Calculations at the MACE-MPA-0 level in MACE 0.3.16 are used here to find at which share of Si replaced by Nb the lattice parameter c of SiC (wurtzite) equals 4.518 Å, within 0.010 Å. We can run the calculations at 0, 33.3, 50, 83.3 and 100 %, and at no other settings.

Starting at 100 %, the calculation gives 4.488 Å. Too low at the extreme setting means the remaining settings are all on one side. The next run uses 50 % and returns 4.751 Å. With the target between the values at 50 % and 100 %, a run at 83.3 % follows, giving 4.516 Å. The search is complete after three runs, since the value meets the tolerance. For exactly 4.518 Å, the interpolated setting is about 83.0 %.